## Which biaxial strain in the (100) plane gives TeSeO4 (Ima2) the wanted minimum direct gap

The goal is the biaxial strain in the (100) plane at which TeSeO4 (Ima2) has a minimum direct gap of 2.720 eV, to within 0.010 eV. Runs use PBEsol in GPAW. The geometries used here were relaxed with r2SCAN in a separate step. Settings available for runs: -4.5, -3, -1.5 and 0 %. Intermediate values are not covered.

Starting at 0 %, the result is 2.978 eV. -1.5 % is tried next and gives 2.902 eV. It was the only direction left, because the first run used an extreme setting and its value was too high. From a linear estimate the target lies at about -5.1 %. Running at the nearest setting, -4.5 %, yields 2.719 eV. This meets the target of 2.720 eV within tolerance, and the search ends after three runs in total.